### Gap between filled and empty levels of HfO2 (P4_2/nmc) as a function of share of Hf replaced by W

At which share of Hf replaced by W does the gap between filled and empty levels of HfO2 (P4_2/nmc) reach 4.59 eV, within 0.20 eV? We answer this with PBEsol calculations in the unnamed code. Calculations are available only at 0, 6.25, 12.5 and 25 %.

The first run, at 12.5 %, gives 0.84 eV. Too low, but the trend is not yet known. A second run at 0 % yields 4.57 eV. This satisfies the tolerance, and the search is complete after two runs.